To determine the biaxial strain in the (0001) plane at which ZnIn2Ag2S5 (P3m1) attains a mean nearest-neighbour distance of 2.438 Å, within 0.002 Å, a series of PBE+D3(BJ) calculations was carried out in VASP. Calculations are available only at 0, +1.5, +3 and +4.5 %, so the search is confined to these settings.

The value obtained at 0 %, the starting point, is 2.415 Å. Because stretching a crystal usually moves its atoms apart, a result that is too low points to the side of the range where +3 % lies, and the run at that setting gave 2.439 Å. This is close enough to the target of 2.438 Å, and the search ended after two runs. By interpolation, the value would equal 2.438 Å precisely at approximately +2.88 %.